The aim is to find the pressure at which MgGa2SiO6 (P-6m2) has a lattice parameter c of 11.45 Å, to within 0.01 Å. Each trial setting is calculated with PBEsol using VASP. Runs are available at 0, 1.5, 3 and 4.5 GPa and at no other settings.

We begin at 0 GPa and obtain 11.59 Å.

The value obtained so far is too high. Since pressure usually shortens the lattice parameters, the next run uses 3 GPa, which gives 11.45 Å.

This is within the tolerance, so the search is complete.